Which share of Zn replaced by Mg gives ZnO (zinc blende) a lattice parameter a of 4.565 Å, within 0.001 Å? This is determined with PBEsol in the unnamed code. No settings other than 0, 25, 50, 75 and 100 % are available for runs.

Starting at 100 % gives 4.575 Å.

The result of the first run, made at an end of the range, is too high. Only settings on one side are left, and 50 % comes next, giving 4.556 Å.

Taking the last two runs as a straight line, the target falls at about 74 %. The closest setting available, 75 %, yields 4.564 Å.

The result is within the tolerance, and the search stops.